Tuning the in-plane stress of Nb3Ge (Pm-3n) by biaxial strain in the (110) plane

Runs with LDA in GPAW 26.7.0 search for the biaxial strain in the (110) plane that brings the in-plane stress of Nb3Ge (Pm-3n) to -6.450 GPa, within 0.600 GPa. Runs are possible only at -2, -1, +1 and +2 %.

A first calculation at +2 % returns 4.946 GPa. Current value: too high. It is known that more stretching needs more tensile stress. Accordingly, +1 % comes next and gives 2.533 GPa. A straight line through the last two runs reaches the target near -2.7 %. The nearest available setting is -2 %, which gives -6.804 GPa. This lies within the tolerance. Done in three runs.

Below, each run from the text above appears in sequence.

```
strain (%)  in-plane stress (GPa)
2                           4.946
1                           2.533
-2                         -6.804
```